Runs with r2SCAN in VASP determine at which pressure the density of CaCO3 (R-3c) comes to 3.235 g/cm³, within 0.030 g/cm³. Only the settings 0, 5, 10 and 20 GPa are accessible to the calculations.

A first run at 0 GPa gives 2.693 g/cm³.

The current value is too low, and pressure raises the density. The search therefore moves to 5 GPa, which yields 2.848 g/cm³.

A linear estimate from the last two runs gives about 17.5 GPa. The closest setting available is 20 GPa, which yields 3.222 g/cm³.

This is within tolerance of the target, 3.235 g/cm³, and the search ends after three runs.

Summary of all runs in order of execution:

```
pressure (GPa)  density (g/cm³)
0                         2.693
5                         2.848
20                        3.222
```